**A target longitudinal speed of sound among crystals of space group I-4m2 that contain phosphorus**

We are looking among 14 crystals of space group I-4m2 that contain phosphorus for one with a longitudinal speed of sound of 5.360 km/s, give or take 0.080 km/s. Each candidate is calculated separately with PBE in VASP 6.6.1. Earlier calculations give the volume per atom of each candidate. The table below lists them.

```
candidate  volume per atom (Å³)
In3SbP2                   29.63
AlGa4P5                   20.87
Y2AsPO8                   12.92
Al2GaAs2P                 22.66
K5SrCaP3                  33.19
Al3As2P                   22.60
Ga3As2P                   22.73
In3AsP2                   27.47
In5AsP4                   27.06
AlIn2P3                   24.39
Ga3BiP2                   24.56
Ga3AsP2                   21.76
AlIn2As2P                 26.38
Al2TlP3                   23.05
```

Earlier results for crystals of space group I-4m2 that contain phosphorus show that those with a larger volume per atom mostly have a lower longitudinal speed of sound. We use this to choose the next candidate. First up is K5SrCaP3, which gives 4.262 km/s. The result falls short, so we pick In5AsP4, whose volume per atom is smaller at 27.06 Å³. We get 4.520 km/s. That is too low, so the next pick has a smaller volume per atom: Al3As2P, at 22.60 Å³. It gives 6.330 km/s. Fit a straight line to the last two results and the target falls at a volume per atom of roughly 24.99 Å³. We take Ga3BiP2, with 24.56 Å³, and get 4.275 km/s. From the last two results, a straight line gives a volume per atom of about 23.53 Å³. Closest among the rest is Al2TlP3 at 23.05 Å³, which gives 5.344 km/s. This is the crystal we were after, found after five runs.